## A target mean nearest-neighbour distance among crystals with the wurtzite structure

The aim is to find, among 15 crystals with the wurtzite structure, one with a mean nearest-neighbour distance of 2.29 Å, within 0.03 Å. Candidates are calculated one by one with PBE in SIESTA. Candidates with their known mean atomic mass:

```
candidate  mean atomic mass (u)
CuS                          48
BP                           21
CdAs                         94
ZnO                          41
ZnS                          49
TaN                          97
BN                           12
NbN                          53
MgTe                         76
BeTe                         68
ZnTe                         96
MnSe                         67
ZnSe                         72
HgO                         108
AlSb                         74
```

Among crystals with the wurtzite structure, a higher mean atomic mass has mostly gone with a larger mean nearest-neighbour distance in earlier results. The choice follows this trend.

Starting with AlSb gives 2.70 Å. That is too high, so the next candidate has a lower mean atomic mass: CuS, at 48 u. It gives 2.26 Å. This is the crystal that was looked for, so the search ends.